### Strain along [0001] under uniaxial stress required for a target band gap in TiSiC2 (P3m1)

Calculations with PBE in the unnamed code were used to find the strain along [0001] under uniaxial stress at which the band gap of TiSiC2 (P3m1) came to 1.206 eV, to within 0.005 eV. Runs were available for -3, -2, -1 and 0 %, and only for these.

The run at 0 % came first and yielded 1.139 eV. With the first run at the end of the range and its value too low, only one direction was left to search. The run at -2 % followed and returned 1.219 eV.

With the target between the values at -2 % and 0 %, the setting -1 % was chosen from between them. It gave 1.204 eV. The search ended here, since the result was within the tolerance.